## Selecting from crystals of space group Cc a crystal with a required formation energy

Out of 14 crystals of space group Cc, I looked for one with a formation energy of −0.5216 eV/atom, within 0.0900 eV/atom. Each candidate was calculated in turn using MACE-MPA-0+D3(BJ) in MACE.

Earlier calculations give the mean nearest-neighbour distance for every candidate, as shown in the following table.

```
candidate  mean nearest-neighbour distance (Å)
AlIn2As3                                2.5188
InCuSeS                                 2.3684
InP3O9                                  1.5691
NbCuO3                                  1.9631
AlIn2P3                                 2.4309
B3SbP2                                  2.0064
GaP3O9                                  1.5543
Ga3AsP2                                 2.3726
GaAl3As4                                2.4522
Mg2SiGeO6                               1.7561
SnSeS                                   2.4626
AlIn2Sb3                                2.7058
In3AsP2                                 2.5706
In3SbP2                                 2.5914
```

Earlier results for crystals of space group Cc show that those with a larger mean nearest-neighbour distance mostly have a higher formation energy, and this was used to guide the choice of candidates.

The search started with AlIn2Sb3, giving a formation energy of −0.0588 eV/atom. As this is too high, a crystal with a smaller mean nearest-neighbour distance was needed, and AlIn2As3, at 2.5188 Å, gives −0.2547 eV/atom. Based on a straight line through the last two results, the mean nearest-neighbour distance needed is about 2.2640 Å. The closest remaining candidate is InCuSeS (2.3684 Å), giving −0.4756 eV/atom. Since this is within the tolerance, the search ended here with the crystal that was being looked for, having needed three runs.